### How I picked one of the crystals of space group P312 for its lattice parameter a

I wanted to find, among 9 crystals of space group P312, one with a lattice parameter a of 4.9418 Å give or take 0.0200 Å. Each candidate was calculated in turn with PBE in the unnamed plane-wave code. These are the candidates and their mean atomic mass, which I already had.

```
candidate  mean atomic mass (u)
Ta6C2N                   124.86
TaAl10W                   52.88
CrAl10W                   42.14
NbAl10W                   45.55
SrBiSbO6                  57.15
BaNbSbO6                  49.78
Al10WMo                   45.80
Ag5SnPbO6                 73.94
Ta6CN2                   125.08
```

For crystals of space group P312, earlier results show that those with a higher mean atomic mass mostly have a larger lattice parameter a, so I used that to guide the choice.

First I calculated Ta6C2N and got 5.3795 Å. Since the value is too high, the next choice is Ag5SnPbO6, whose mean atomic mass is lower at 73.94 u. The result is 5.9604 Å. That result for Ag5SnPbO6 goes against the trend, so the mean atomic mass alone doesn't decide it. I continued from this point. With the value too high, the next candidate is CrAl10W, with a lower mean atomic mass (42.14 u). It yields 4.8732 Å. A linear estimate from the last two results gives a mean atomic mass of roughly 44.15 u, so I went with NbAl10W (45.55 u), the closest left, and got 4.9519 Å. That matches 4.9418 Å, so this is the crystal I was after, found in four runs.